I want the biaxial strain in the (001) plane at which Zn3CdSe4 (P-43m) has a volume per atom of 24.083 Å³, to within 0.030 Å³. The runs are Stillinger-Weber calculations in LAMMPS 22 Jul 2025. I can only run the calculations at -0.8, 0, +0.8 and +1.6 %.

Run 1, at 0 %, gives 23.898 Å³. Stretching a crystal usually gives it more volume. With the current value too low, that points me to +1.6 %, and the run there gives 24.276 Å³.

From a straight line through the last two runs the target should lie at about +0.78 %. At +0.8 %, the closest I can use, I get 24.088 Å³. This is close enough to 24.083 Å³, and the search ends.